Which of the crystals of three elements has the wanted Fermi velocity

Target: a Fermi velocity of 4.21 ×10⁵ m/s, give or take 0.30 ×10⁵ m/s. Candidates: 11 crystals of three elements. Method: LDA in SIESTA 5.4.2, one crystal per run.

Known mean nearest-neighbour distances of the candidates, from earlier calculations:

```
candidate  structure  mean nearest-neighbour distance (Å)
Li2InAu        F-43m                                 2.76
AuSbTe2          R3m                                 2.87
ZrZnCu2      Heusler                                 2.60
InNiPt2         C2/m                                 2.66
Si2GeC         P-4m2                                 2.06
LiInAg2      Heusler                                 2.79
AuBiTe2         P3m1                                 2.81
HfMoC2         P-3m1                                 2.23
TiNbSi2       P4/mmm                                 2.52
LiGa2Pd      Heusler                                 2.61
TiMoC            R3m                                 2.08
```

Among crystals of three elements, a larger mean nearest-neighbour distance has mostly gone with a higher Fermi velocity in earlier results, so the search uses that. The first crystal calculated is LiInAg2. Result: 12.98 ×10⁵ m/s. Since that is too high, we pick a crystal with a smaller mean nearest-neighbour distance, namely TiMoC at 2.08 Å. It gives 2.68 ×10⁵ m/s. The last two results, on a straight line, point to a mean nearest-neighbour distance of about 2.19 Å. HfMoC2 is closest with 2.23 Å and gives 3.35 ×10⁵ m/s. The result is below the target, so we move to a larger mean nearest-neighbour distance. TiNbSi2 has 2.52 Å and gives 3.89 ×10⁵ m/s. On a straight line through the last two points, the target needs a mean nearest-neighbour distance of roughly 2.69 Å. Nearest among those left: InNiPt2, at 2.66 Å. It gives 4.09 ×10⁵ m/s. That fits, so the search stops with this crystal after five runs.